The aim is to find the strain along [001] under uniaxial stress at which the volume per atom of Ti2TaNbSi8 (Cm) reaches 14.379 Å³, within 0.009 Å³. This is determined by a series of PET-MAD-S 1.6 calculations in UPET 0.3.1. Within this study, a crystal can be evaluated at -1, -0.5, 0, +0.5 and +1 % only.

A first calculation is made at 0 % and returns 14.344 Å³. The result up to this point is too low. Given that stretching a crystal usually gives it more volume, the setting +0.5 % is examined next. It gives 14.384 Å³.

This is within the tolerance around the target, and no further runs are needed. The search required two runs in total. Exactly 14.379 Å³ would, by interpolation between the runs, correspond to a setting of about +0.437 %.